Which of 13 crystals that contain nitrogen has a maximum zone-centre phonon frequency without LO shift of 2020.79 cm⁻¹, within 7.00 cm⁻¹? We calculate the maximum zone-centre phonon frequency without LO shift for one candidate at a time with PET-OMAD-S in UPET.

For each candidate, the mean nearest-neighbour distance is known from earlier calculations. The table shows these values.

| candidate | mean nearest-neighbour distance (Å) |
|---|---|
| Ca2HgC3N6 (C2/m) | 1.53 |
| ZrSiN2 (P4/mmm) | 2.22 |
| Nb5C2N3 (R-3m) | 2.19 |
| AlSbPN (R3m) | 2.10 |
| Zr5Nb2N7 (C2/m) | 2.22 |
| TiNb2N3 (P-3m1) | 2.15 |
| TaMoN2 (P4/mmm) | 2.17 |
| WMo5N6 (C2/m) | 2.15 |
| B2PN (R-3m) | 1.91 |
| La2Sc2Ga2InN7 (Imm2) | 2.19 |
| V3MoN4 (P-6m2) | 2.07 |
| Hf3SiCN3 (P4mm) | 2.15 |
| Zr3Hf2C2N3 (Immm) | 2.26 |

Earlier results for crystals that contain nitrogen show that those with a larger mean nearest-neighbour distance mostly have a lower maximum zone-centre phonon frequency without LO shift. This guides the choice.

Candidate 1 is Zr5Nb2N7, with a result of 570.63 cm⁻¹. This falls short. The next candidate, Ca2HgC3N6, has a smaller mean nearest-neighbour distance of 1.53 Å. Its result is 2021.17 cm⁻¹. This crystal is the match. The search took two runs.